Problem: which of 12 films that contain magnesium has a work function of 4.246 eV, within 0.080 eV? We calculate the work function one candidate at a time, with PBEsol in the unnamed plane-wave code. Earlier calculations give the mean nearest-neighbour distance of each candidate. The table below lists these values.

```
candidate           crystal structure                     film  mean nearest-neighbour distance (Å)
BaMgAlGe2(100)                      –   9 Å, Al at the surface                                 2.76
Mg5Ni2O7(110)                       –  10 Å, Ni at the surface                                 2.04
CaMg2(10-10)                 P6_3/mmc                   10.8 Å                                 3.21
MgGeN2(10-10)                    R-3m                    3.4 Å                                 1.98
BaMgCdGe2(100)                      –   9 Å, Cd at the surface                                 2.80
BaMgAgGe2(100)                  I-4m2                    6.8 Å                                 2.74
MgNi2Sn(110)                  Heusler                   10.8 Å                                 2.58
Li4MgHg2Ge(11-20)                 R3m                    4.6 Å                                 2.71
Ca2Mg3Cu20P10(001)                  –   9 Å, Ca at the surface                                 2.31
Mg2TaN3(010)                     C2/m                    4.6 Å                                 2.07
MgFeF4(100)                      Cmmm                   13.3 Å                                 1.98
MgAu2Sn2Pb(11-20)                 R3m                    6.9 Å                                 2.76
```

Earlier results give us a guide for films that contain magnesium. In them, the mean nearest-neighbour distance and the work function mostly move in opposite directions. So a larger mean nearest-neighbour distance points to a smaller work function.

1. First we take BaMgAgGe2(100). Its work function is 3.590 eV.
2. Too low. Next comes Ca2Mg3Cu20P10(001), with a smaller mean nearest-neighbour distance of 2.31 Å. It yields 4.220 eV.

The value matches the target within the tolerance. This crystal is the one sought, found after two runs.